## A worked example: the density of MgVBiO5 (P2_1/c) as a function of the biaxial strain in the (001) plane

Using PET-OMat-S in UPET 0.3.1, we will search for the biaxial strain in the (001) plane at which the density of MgVBiO5 (P2_1/c) comes to 5.08 g/cm³, allowing a deviation of 0.01 g/cm³. Keep in mind that runs can only be done at the following settings: 0, +0.8, +1.6 and +2.4 %.

Our first try is at 0 %, and it gives 5.18 g/cm³. So far the value is too high. Since stretching a crystal usually lowers its density, the next setting should lie on the side this points to, so we try +1.6 %. It gives 5.09 g/cm³. We are now within the tolerance, which ends the search after two runs.